Finding a crystal of chosen volume per atom among crystals of space group R-3m that contain nickel

Target: a volume per atom of 13.173 Å³, within 0.200 Å³, among 13 crystals of space group R-3m that contain nickel. Each candidate is calculated in turn using PET-OMat-S in UPET 0.3.1.

Listed below is the mean atomic mass of each candidate, known beforehand.

| candidate | mean atomic mass (u) |
|---|---|
| CoNiGe4 | 68 |
| Fe4Ni3 | 57 |
| CoNiC4 | 28 |
| Ni3Cu3Sn2 | 76 |
| NiSnTe2 | 108 |
| NiCu2Ag | 73 |
| NiRuSi4 | 45 |
| Al2Ni3Cu3 | 53 |
| Al4CoNi2 | 41 |
| Ni3Au | 93 |
| Ni3Au3Sn2 | 126 |
| CoNiSi4 | 38 |
| HfNiSi4 | 58 |

Among crystals of space group R-3m that contain nickel, a higher mean atomic mass has mostly gone with a larger volume per atom in earlier results. The choice follows this.

A first calculation, for Ni3Cu3Sn2, gives 13.613 Å³.

Too high, so the search moves to a lower mean atomic mass and takes NiCu2Ag, with 73 u. The result is 13.115 Å³.

The search ends with this crystal, which meets the target after two runs.